Which strain along [100] under uniaxial stress brings the minimum direct gap of ZrTiI2N2 (Pmm2) to 0.298 eV, within 0.009 eV? Calculations with PBE+D2 in Quantum ESPRESSO can answer this. The crystal structures had been relaxed with PBE+D3(BJ) before these calculations. It should be said that the calculations are restricted to -2.4, -1.6, -0.8 and 0 %.

At -2.4 %, the calculation gives 0.278 eV. With the first run at the end of the available range giving a value that is too low, all remaining settings lie on one side of it. Of these, -1.6 % is tried next and gives 0.325 eV. This concludes the search without success. The results for -2.4 % and -1.6 % lie on either side of the target of 0.298 eV, and no setting exists between them, but both miss the tolerance. Closest is -2.4 %, which gives 0.278 eV. Linear interpolation puts the target at approximately -2.06 %.